### Screening crystals that contain sulfur for a set density

Candidate by candidate, optB88-vdW calculations in CP2K 2026.2 test 9 crystals that contain sulfur for a density within 0.090 g/cm³ of 3.879 g/cm³. The following table gives the known mean atomic mass of each candidate.

| candidate | mean atomic mass (u) |
|---|---|
| Lu2CdS4 (spinel) | 84 |
| Na2TaNbS6 (R3) | 51 |
| SeS2 (C2) | 48 |
| WS3 (ReO3 type) | 70 |
| Pt3Se5S (P3m1) | 112 |
| SnSeS (P3m1) | 77 |
| ReMoS4 (C2/m) | 68 |
| GeSnSeS (Pm) | 76 |
| InTlS2 (I4/mcm) | 96 |

Earlier data on crystals that contain sulfur suggest that the mean atomic mass and the density rise together: a higher mean atomic mass mostly comes with a higher density. The choice of candidates follows this.

For Pt3Se5S, the first candidate, the calculation returns 8.751 g/cm³. Too high. We turn to Na2TaNbS6, whose mean atomic mass is lower at 51 u, and obtain 3.925 g/cm³. This is the crystal the search is after, found after two runs.